For Ta2C (CdI2 type), the pressure was sought at which the c-axis phonon-limited resistivity at 300 K equalled 10.9 μΩ cm to within 0.1 μΩ cm. The runs used r2SCAN in the unnamed plane-wave code. The workflow allowed runs at 0, 3, 6 and 9 GPa and at no other settings.

The search began at 0 GPa, which gave 12.0 μΩ cm. A value that was too high came from the first run, which had used the setting at the end of the range. The search therefore continued with 6 GPa on the only side left, and this run gave 11.2 μΩ cm. A straight line through the last two runs reached the target at about 8.2 GPa. The nearest setting available was 9 GPa, which gave 10.9 μΩ cm. This met the tolerance, and no further runs were needed. In total, three runs were made.